## Finding the share of Se replaced by S at which Ga2TeSe2 (I4_1md) reaches a target lattice parameter a

Which share of Se replaced by S gives Ga2TeSe2 (I4_1md) a lattice parameter a of 7.2284 Å, within 0.0100 Å? Runs with r2SCAN in VASP 6.6.1 are carried out until this is settled. The setup permits calculations at 0, 25, 50, 75 and 100 %, and no other values can be chosen.

At 75 %, the calculation yields 7.1842 Å. The result falls short of the target. With only one run, the direction is not yet known, so 100 % is tried next, giving 7.1300 Å. A straight line through the last two runs reaches the target at about 55 %. The nearest available setting is 50 %, which gives 7.2268 Å. This agrees with the target of 7.2284 Å within the tolerance, which concludes the search after three runs.